Goal: a density of 7.2 g/cm³, within 0.2 g/cm³, among 12 crystals that contain lanthanum. Candidates are calculated singly with PBEsol in GPAW.

The following table gives the known mean atomic mass for every candidate.

| candidate | structure | mean atomic mass (u) |
|---|---|---|
| La2AsN | P3m1 | 91.7 |
| LaGe2 | P6/mmm | 94.7 |
| NaLaHf2O6 | I-42m | 61.5 |
| CsLaSi4 | Pmmm | 64.0 |
| La4Ti3O12 | R-3 | 46.9 |
| LaCeCu4 | F-43m | 88.9 |
| LaCeCo2Si2 | P4mm | 75.5 |
| LaAg3 | Fm-3m | 115.6 |
| La7Ni3 | P6_3mc | 114.8 |
| LaF3 | ReO3 type | 49.0 |
| LaTiNO2 | Pmma | 46.6 |
| LaYCuS4 | I4mm | 59.9 |

For crystals that contain lanthanum, earlier results link mean atomic mass and density: where the mean atomic mass is higher, the density is mostly higher. This trend guides the choice.

The first candidate is LaYCuS4, with a density of 5.0 g/cm³.

Too low, so we move to a higher mean atomic mass. For La2AsN, with 91.7 u, the result is 5.4 g/cm³.

The value falls short of the target. A crystal with a higher mean atomic mass is next, LaAg3 with 115.6 u, and it gives 8.8 g/cm³.

This is too high, so the next candidate has a lower mean atomic mass: LaGe2, at 94.7 u. It gives 6.8 g/cm³.

This is too low, so the next candidate has a higher mean atomic mass: La7Ni3, at 114.8 u. It gives 7.1 g/cm³.

This is the crystal sought. It was found after five runs.